# Screening crystals of space group Amm2 for a set value of minimum direct gap

We look for a crystal among 14 crystals of space group Amm2 with a minimum direct gap of 1.919 eV, to within 0.100 eV. Each run covers one candidate, with LAK in VASP.

The table lists the formation energy of each candidate as obtained in earlier calculations.

| candidate | formation energy (eV/atom) |
|---|---|
| AlGaIn2Sb3As | -0.3116 |
| KYTi2O6 | -3.3501 |
| Zn3CdSeS3 | -0.9793 |
| Mg3CdSeS3 | -1.4407 |
| ScNbPb2O6 | -2.6103 |
| KYSn2O6 | -2.4113 |
| KScHf2O6 | -3.4811 |
| SrZrO3 | -3.6151 |
| HfTiPb2O6 | -2.8100 |
| Be3CdSeS3 | -0.8873 |
| KYZr2O6 | -3.4857 |
| KScZr2O6 | -3.3799 |
| Li5PS4Cl2 | -1.4727 |
| AlGaIn2AsP3 | -0.5144 |

Earlier results for crystals of space group Amm2 show that those with a higher formation energy mostly have a smaller minimum direct gap. This guides the choice. Starting with SrZrO3, we obtain a minimum direct gap of 4.438 eV. Above target. The next candidate, Zn3CdSeS3, has a higher formation energy of -0.9793 eV/atom and gives 1.856 eV. The target of 1.919 eV is met, and the search ends with this crystal.